Here the mean nearest-neighbour distance of AlCuO2 (P6_3/mmc) should come out at 1.8591 Å, within 0.0030 Å. The unknown is the strain along [0001] under uniaxial stress. We search for it with rigid-ion Morse runs in LAMMPS 22 Jul 2025. The available settings are -4.5, -3, -1.5 and 0 %. No others can be run.

At -4.5 %, the starting point, the value is 1.8034 Å. The result so far is too low. Physics gives a guide here: stretching a crystal usually moves its atoms apart. Following it, we choose -3 % and obtain 1.8202 Å. A linear estimate from the last two points puts the target near +0.5 %. We run at 0 %, the closest setting on offer, and get 1.8586 Å. The target is met, so the search finishes.